At which strain along [001] under uniaxial stress does the volume per atom of RbBr (rock salt) reach 39.50 Å³, within 0.05 Å³? Calculations with PBEsol in VASP answer this. The available settings are -3, -2, -1 and 0 %, and no other values can be run.

The first run, at -1 %, gives 39.82 Å³.

The value so far is too high. Since stretching a crystal usually gives it more volume, the next setting to try is -2 %, which gives 39.51 Å³. This meets the target of 39.50 Å³ within the tolerance, and the search ends.